Among 10 crystals that contain aluminium, I wanted to find one with a mean nearest-neighbour distance of 2.02 Å, allowing 0.03 Å. Rather than calculating all of them, I computed the mean nearest-neighbour distance with revPBE+D3(BJ) in the unnamed code for one candidate after another. I list here the mean atomic mass of the candidates, a quantity already available for all of them.

```
candidate      structure  mean atomic mass (u)
AlGa2InAs4            Pm                  72.6
AlGa2InSbAs3          Pm                  78.5
AlInO3              R-3c                  38.0
AlGa2InSb3As          Pm                  90.2
AlGa2InSb2As2         Pm                  84.3
AlBiO3              R-3c                  56.8
ScAlO3              R-3c                  24.0
LaAlO3              R-3c                  42.8
LuAlO3              R-3c                  50.0
AlGa2InSb4            Pm                  96.0
```

My choice is guided by earlier results for crystals that contain aluminium, in which those with a higher mean atomic mass mostly also show a larger mean nearest-neighbour distance. The first candidate is AlGa2InSbAs3, with a mean nearest-neighbour distance of 2.49 Å. As the value is too high, I went on to LaAlO3, whose mean atomic mass of 42.8 u is lower. The calculation gives 2.02 Å. The search is over: this is the crystal that meets the target of 2.02 Å.